At what pressure does the mean nearest-neighbour distance of SnSbCl (P3m1) reach 2.8740 Å, within 0.0040 Å? We answer this with calculations using r2SCAN+D3(BJ) in VASP 6.6.1. Only the following settings are available for runs: 0, 2, 4 and 6 GPa.

We begin at 6 GPa and obtain 2.8271 Å.

The value so far is too low. Since pressure usually brings the atoms closer together, the next setting should be 2 GPa. The run at 2 GPa gives 2.8729 Å. This result is close enough to the target of 2.8740 Å, and we stop here after two runs.